The task was to set the thickness of a film with (10-10) faces so that InP (wurtzite) had an ionisation energy of 5.198 eV, within 0.008 eV. Calculations with PBEsol in GPAW answered it. Runs were possible only at 3.6, 7.2, 10.8 and 14.4 Å.

First we tried 10.8 Å. That gave 5.153 eV. The result fell short. We needed a second point, so we ran at 3.6 Å. The value was 5.303 eV. The runs at 3.6 Å and 10.8 Å bracketed the target. The next run was at 7.2 Å, in between. It gave 5.195 eV. The result was close enough to the target of 5.198 eV. The search ended after three runs.